Target: a minimum direct gap of 3.06 eV, within 0.10 eV, among 13 crystals that contain scandium. Candidates are calculated one at a time with rSCAN in GPAW.

Candidates and their known mean atomic mass:

```
candidate     structure  mean atomic mass (u)
ScInN2           P4/mmm                 46.95
ScPdSb     half-Heusler                 91.05
ScNiBi     half-Heusler                104.21
ScGa3N4           Pm-3m                 38.77
ScAl2GaN4          P3m1                 28.08
ScBN2               R3m                 20.95
ScPtSb     half-Heusler                120.60
ScAgF4             R-3m                 38.14
ScGaCu2O4         P-3m1                 38.22
ScAlN2            P-6m2                 24.99
ScN         zinc blende                 29.48
YScSi2O7             C2                 27.46
ScAuSn     half-Heusler                120.21
```

Guide for the choice: in earlier results on crystals that contain scandium, those with a higher mean atomic mass mostly had a smaller minimum direct gap.

ScAlN2 is calculated first: 2.36 eV. Below target. ScBN2, whose mean atomic mass is lower at 20.95 u, gives 3.02 eV. With a target of 3.06 eV, this crystal meets the criterion, and no further crystals are needed.